Using GPAW with PBEsol, we calculate the minimum direct gap of 8 crystals of three elements one at a time, until one reaches 3.9 eV within 0.1 eV. Before these calculations, the crystal structures were relaxed with PBE.

Below, every candidate appears with its known mean atomic mass.

```json
[
  {"candidate": "SiGeO4 (R-3m)", "mean atomic mass (u)": 27.5},
  {"candidate": "InSbSe2 (P3m1)", "mean atomic mass (u)": 98.6},
  {"candidate": "YGa3N4 (Cm)", "mean atomic mass (u)": 44.3},
  {"candidate": "LiNbO2 (P6_3/mmc)", "mean atomic mass (u)": 33.0},
  {"candidate": "AlInO3 (C2/m)", "mean atomic mass (u)": 38.0},
  {"candidate": "ZrGeO4 (P2_12_12)", "mean atomic mass (u)": 38.0},
  {"candidate": "Li5TaS5 (C2/m)", "mean atomic mass (u)": 34.2},
  {"candidate": "Ti2GeO6 (C222)", "mean atomic mass (u)": 29.4}
]
```

For crystals of three elements, earlier results mostly pair a higher mean atomic mass with a smaller minimum direct gap. Candidates are picked with this in mind.

A first run on Li5TaS5 yields 0.9 eV.

Too low. Moving to a lower mean atomic mass, we try SiGeO4 (27.5 u) and get 3.9 eV.

That matches the target of 3.9 eV, and the search among crystals stops here.